### Finding the share of Si replaced by Ge that gives Co2PdPtSi4 (Pm) a chosen lattice parameter b

This section finds the share of Si replaced by Ge at which Co2PdPtSi4 (Pm) has a lattice parameter b of 3.57 Å, within 0.01 Å. The runs use PBE in the unnamed code. The calculations cover only the settings 0, 25, 50, 75 and 100 %.

The first setting is 75 %. It gives 3.53 Å. This is below the target. A second run, at 25 %, is needed to find the direction. It gives 3.45 Å.

The result is further from the target than before. The search turns to 100 %, on the other side. It gives 3.57 Å. That is within the tolerance, so no further run is needed.

Every run described so far appears in the table below, in the order in which it was done.

```
share replaced (%)	b (Å)
75	3.53
25	3.45
100	3.57
```